For Hf2CoNi3Si4 (Cm), the share of Ni replaced by Pt is sought at which the lattice parameter b equals 3.7898 Å to within 0.0050 Å. The runs are done with PBEsol in the unnamed plane-wave code. The available settings are limited to 0, 33.3, 66.7 and 100 %.

The run at 33.3 % comes first and gives 3.7488 Å.

The value is below the target. To find the direction, a second run is made at 66.7 %, giving 3.7878 Å. The target of 3.7898 Å is met within the tolerance, and the search is complete.